Locating the pressure that yields a desired density for Si2GeN4 (Pm)

This section locates the pressure at which the calculated density of Si2GeN4 (Pm) equals 3.995 g/cm³, within 0.005 g/cm³. All runs use PBEsol in VASP 6.6.1. Calculations are available only at 0, 1.5, 3, 4.5 and 6 GPa.

At 1.5 GPa, the initial calculation yields 3.983 g/cm³.

The value obtained so far is too low. It is known that pressure raises the density, so the search moves to 3 GPa and obtains 4.009 g/cm³.

The search ends without a matching setting. Adjacent settings 1.5 GPa and 3 GPa bracket the target of 3.995 g/cm³, yet both miss the tolerance. The nearer result belongs to 1.5 GPa (3.983 g/cm³), and interpolation gives an estimate of about 2.2 GPa.